We searched 8 crystals of three elements for a minimum direct gap of 4.59 eV (within 0.10 eV). The minimum direct gap of each candidate was computed in turn with B3LYP in the unnamed code.

Each candidate's mean nearest-neighbour distance is already available from earlier calculations, and we list these values here.

| candidate | structure | mean nearest-neighbour distance (Å) |
|---|---|---|
| LiScO2 | R-3m | 1.853 |
| AlAgS2 | P3m1 | 2.444 |
| AlAuTe2 | I-42d | 2.706 |
| ScAgS2 | P3m1 | 2.550 |
| LuSiO | R-3m | 2.282 |
| ScAgO2 | R-3m | 2.109 |
| AgGaS2 | P3m1 | 2.488 |
| CuScO2 | R-3m | 1.918 |

Among crystals of three elements, a larger mean nearest-neighbour distance has mostly gone together with a smaller minimum direct gap in earlier results. This trend guides which candidate we try next.

The first candidate is AlAuTe2, with a minimum direct gap of 1.24 eV.

This is too low, so we turn to a crystal with a smaller mean nearest-neighbour distance: ScAgO2, whose mean nearest-neighbour distance is 2.109 Å. It gives 4.57 eV.

This is close enough to 4.59 eV to satisfy the tolerance, and we take this crystal as the result.